The goal is a maximum zone-centre phonon frequency without LO shift of 225.0 cm⁻¹, within 20.0 cm⁻¹. We test 11 crystals of space group P-3m1 one by one, using PET-OMAD-S in UPET 0.3.1.

Below, each candidate appears with its known mean atomic mass.

\begin{tabular}{lr}
\hline
candidate & mean atomic mass (u) \\
\hline
Zr2VN3 & 46 \\
La2ScTl9 & 180 \\
CaZn2P2 & 47 \\
Cd2PbSe2S & 104 \\
SrZn2N2 & 49 \\
La2ScGa9 & 79 \\
Nb4V2C3 & 57 \\
HfTi2N3 & 53 \\
Cd3Te2Se & 112 \\
TiNb2N3 & 46 \\
WMoC2 & 76 \\
\hline
\end{tabular}

Among crystals of space group P-3m1, those with a higher mean atomic mass mostly have a lower maximum zone-centre phonon frequency without LO shift, according to earlier results. The search uses this trend.

1. First, La2ScTl9: the maximum zone-centre phonon frequency without LO shift is 141.7 cm⁻¹.
2. Below the target, the search moves to a lower mean atomic mass and takes Cd3Te2Se (112 u). This gives 132.3 cm⁻¹.
3. Cd3Te2Se breaks the rule of thumb. Its result lies further from the target. Other factors besides mean atomic mass matter. The search continues. Since the value is too low, we try Cd2PbSe2S. Its mean atomic mass of 104 u is lower. The result is 205.8 cm⁻¹.

It meets the target within the tolerance. The search ends after three runs.